Searching crystals of space group R-3m that contain nitrogen for a wanted formation energy

Here is the question. Which of these 8 crystals of space group R-3m that contain nitrogen has a formation energy of -0.2820 eV/atom, within 0.0700 eV/atom? We calculate the formation energy one candidate at a time, with LDA in VASP. The table below lists the mean nearest-neighbour distance for each candidate. These values come from earlier calculations.

\begin{tabular}{lr}
\hline
candidate & mean nearest-neighbour distance (Å) \\
\hline
CdCN2 & 1.50 \\
Zr2CN & 2.29 \\
Y2ScAlN4 & 2.24 \\
Hf2CN & 2.26 \\
Ti3Nb2N5 & 2.11 \\
Ti2CN & 2.11 \\
Ge5SnN8 & 1.93 \\
TaWN & 2.15 \\
\hline
\end{tabular}

For crystals of space group R-3m that contain nitrogen, a larger mean nearest-neighbour distance mostly goes with a lower formation energy. That is what earlier results show. So it guides which candidate we pick.

1. Take Hf2CN first. It gives -1.6793 eV/atom.
2. We fell short. So we pick Ge5SnN8, which has a smaller mean nearest-neighbour distance of 1.93 Å. The result is -0.2508 eV/atom.

That result falls inside the tolerance. The search ends here with this crystal, after two runs.